## Finding the biaxial strain in the (0001) plane that gives LaYAl2O6 (R32) a chosen mean nearest-neighbour distance

For LaYAl2O6 (R32), we search for the biaxial strain in the (0001) plane that brings the mean nearest-neighbour distance to 1.955 Å, accepting any result within 0.003 Å. All runs use PBEsol in VASP. Runs are available at -2.4, -1.2, 0, +1.2 and +2.4 % and at no other settings.

At −1.2 %, the starting point, the calculation yields 1.969 Å. The value obtained so far is too high. Since stretching a crystal usually moves its atoms apart, the next run uses −2.4 %, which gives 1.956 Å. The result is close enough to the target of 1.955 Å, and no further runs are needed.